Search among crystals of three elements for a given effective hole mass

The question is which of 13 crystals of three elements has an effective hole mass of 0.601 mₑ, within 0.030 mₑ. The effective hole mass is calculated for one candidate at a time with PBEsol in PySCF. All structures were relaxed with r2SCAN before these calculations were carried out.

Earlier calculations provide minimum direct gap for all candidates, as summarised below.

```json
[
  {"candidate": "TaRuBi (half-Heusler)", "minimum direct gap (eV)": 0.84},
  {"candidate": "CsGeBr3 (cubic perovskite)", "minimum direct gap (eV)": 0.44},
  {"candidate": "KIrS2 (P-3m1)", "minimum direct gap (eV)": 1.28},
  {"candidate": "CsGeCl3 (cubic perovskite)", "minimum direct gap (eV)": 0.73},
  {"candidate": "LiSbS2 (P3m1)", "minimum direct gap (eV)": 0.87},
  {"candidate": "TaIrSi (half-Heusler)", "minimum direct gap (eV)": 1.43},
  {"candidate": "CsAu3Te2 (P-3m1)", "minimum direct gap (eV)": 2.31},
  {"candidate": "Al5As2P3 (I-4m2)", "minimum direct gap (eV)": 1.50},
  {"candidate": "TaRuP (half-Heusler)", "minimum direct gap (eV)": 1.47},
  {"candidate": "B3P2N (P3m1)", "minimum direct gap (eV)": 1.09},
  {"candidate": "CsGeI3 (cubic perovskite)", "minimum direct gap (eV)": 0.40},
  {"candidate": "B3Sb2As (P3m1)", "minimum direct gap (eV)": 1.03},
  {"candidate": "Y5GaN6 (P-6m2)", "minimum direct gap (eV)": 0.98}
]
```

The choice was guided by a trend seen in earlier results for crystals of three elements: a larger minimum direct gap mostly comes with a larger effective hole mass.

The first candidate is LiSbS2, for which an effective hole mass of 0.146 mₑ is obtained. This is too low, so a crystal with a larger minimum direct gap is taken next: TaRuP, with a minimum direct gap of 1.47 eV. It gives 0.620 mₑ. With the target of 0.601 mₑ matched within tolerance, the search ends at this crystal after two runs.